## Searching films that contain antimony for a given electron affinity

Which of 8 films that contain antimony has an electron affinity of 2.854 eV, within 0.050 eV? The electron affinity is calculated for one candidate at a time, with HSE06 in the unnamed plane-wave code.

Below, the band gap of each candidate is given as found in earlier calculations.

| candidate | crystal structure | film | band gap (eV) |
|---|---|---|---|
| GaCdSbSe(11-20) | R3m | 15.1 Å | 1.5 |
| RbGaSbH(11-20) | P3m1 | 8.7 Å | 2.0 |
| GaAlSb2(110) | I-42d | 13.0 Å | 1.2 |
| AgSbS(100) | Pnma | 6.2 Å | 1.0 |
| AuSbTe(110) | C2/c | 12.6 Å | 0.7 |
| Al2Ga3SbP4(11-20) | R3m | 3.9 Å | 2.5 |
| Sr2MgSb2(100) | Cmc2_1 | 7.1 Å | 0.8 |
| Mg2SbN3(100) | Cmc2_1 | 15.4 Å | 2.7 |

Earlier results for films that contain antimony show that those with a larger band gap mostly have a smaller electron affinity. This guides the choice of candidates. Calculating Al2Ga3SbP4(11-20) first gives an electron affinity of 3.459 eV. This is too high, so a crystal with a larger band gap is tried next: Mg2SbN3(100), whose band gap is 2.7 eV. It gives 2.831 eV. With 2.831 eV, Mg2SbN3(100) meets the target, after two runs in all.